## Target Young's modulus: a search among crystals that contain aluminium

Search over 10 crystals that contain aluminium. Target Young's modulus: 43.5 GPa within 6.0 GPa. Each candidate is a separate PBE calculation in the unnamed code. The formation energy of each candidate is known from earlier calculations. The table below lists them.

```
candidate    structure  formation energy (eV/atom)
ScAl3O6             R3                     -3.0713
ScAlGa6O12          P1                     -2.1326
BeAlGaO4        P2_1/m                     -2.4609
BaAl4Si3        P4/mmm                     -0.1124
YScAlBiO6           R3                     -2.6777
Al4P2S3          P-6m2                     -0.4822
AlIn3As2P2         R3m                     -0.3000
Al2Ga2SbAs3         Pm                     -0.3306
Lu2ScAlO6        P-6m2                     -3.3387
LaScAl2O6        P-3m1                     -3.0679
```

Known trend for crystals that contain aluminium: as formation energy rises, Young's modulus mostly falls. The choice of candidates follows this.

The search starts with YScAlBiO6, which gives 163.9 GPa.

The value is too high, so the search moves to a higher formation energy. Al2Ga2SbAs3 has -0.3306 eV/atom, and its result is 91.5 GPa.

The result is above the target. BaAl4Si3 has a higher formation energy (-0.1124 eV/atom) and is tried next. It gives 41.3 GPa.

The target was 43.5 GPa. This crystal meets it. No further candidates are needed.